Out of 12 crystals that contain zinc, we look for one with a formation energy of -0.487 eV/atom, within 0.070 eV/atom, and compute the formation energy one candidate at a time with PBEsol in VASP.

Earlier calculations tell us the mean nearest-neighbour distance of all the candidates. Let us write them down.

| candidate | mean nearest-neighbour distance (Å) |
|---|---|
| Mg3Zn2HgO6 (Cm) | 1.9874 |
| ZnAlPd4 (Pmn2_1) | 2.5495 |
| ZnAlGaSiAs4 (I-4) | 2.4007 |
| Li4ZnP2 (R-3m) | 2.3838 |
| Zn2Ge2Pb (I4/mmm) | 2.6883 |
| MgZnSnO3 (P3m1) | 2.0387 |
| ZnNiCuAu (F-43m) | 2.5698 |
| MgZnCu6 (P4/mmm) | 2.5570 |
| MgZnTeSe (P3m1) | 2.5263 |
| ZnCO3 (R-3c) | 1.4558 |
| ZnCd2HgSe4 (P-4m2) | 2.5730 |
| Zn5CdP4 (P-42m) | 2.4381 |

Earlier results for crystals that contain zinc show that those with a larger mean nearest-neighbour distance mostly have a higher formation energy. We use that to pick which candidate to try.

We begin with ZnNiCuAu and get -0.073 eV/atom. The result is above the target, so we go for a smaller mean nearest-neighbour distance. With ZnAlGaSiAs4, at 2.4007 Å, we get -0.267 eV/atom. Too high. We move to a smaller mean nearest-neighbour distance and take Li4ZnP2, whose mean nearest-neighbour distance is 2.3838 Å. It gives -0.549 eV/atom. That is the one we want, so we stop the search after three runs.